At which pressure does the mean nearest-neighbour distance of Ti6GaSb (P-6m2) reach 2.8481 Å, within 0.0030 Å? We answer this with PET-OMat-S calculations in UPET 0.3.1. The calculations are limited to a fixed set of settings, namely 0, 2.5, 5, 7.5 and 10 GPa.

A first calculation at 10 GPa yields 2.8153 Å. It is well established that pressure usually brings the atoms closer together. With the current value too low, the sensible next choice is 7.5 GPa, and it yields 2.8299 Å. A straight line through the last two runs reaches the target at about 4.4 GPa. The nearest available setting is 5 GPa, which gives 2.8466 Å. This meets the tolerance, and the search ends here, having taken three runs in total.